At which biaxial strain in the (001) plane does the Fermi velocity of TiAl (P4/mmm) come to 3.65 ×10⁵ m/s, within 0.01 ×10⁵ m/s? revPBE calculations in SIESTA were used to find out. Runs were possible only at -1.5, 0, +1.5 and +3 %.

The starting point was 0 %. The result was 3.69 ×10⁵ m/s. The first value was above the target. A probe at +3 % was made next and yielded 3.54 ×10⁵ m/s.

By linear estimate from the two latest runs, the target lay near +0.8 %. The next run used +1.5 % and gave 3.63 ×10⁵ m/s. Although 3.65 ×10⁵ m/s fell between the results for 0 % and +1.5 %, neither was within the tolerance, and these two settings were adjacent. The closest run was +1.5 %, which gave 3.63 ×10⁵ m/s. By linear interpolation, the target corresponded to about +1.0 %.